The question is at which biaxial strain in the (100) plane the mean nearest-neighbour distance of GeO2 (rutile) equals 1.9024 Å, to within 0.0010 Å. It is answered by PBE calculations carried out in GPAW. Runs are available only at the following settings: 0, +0.8, +1.6 and +2.4 %.

Run 1, at +1.6 %: 1.9196 Å.

The current result is too high. It is known that stretching a crystal usually moves its atoms apart. Accordingly, 0 % is chosen next. Result: 1.9029 Å. The tolerance is met. No further runs are made.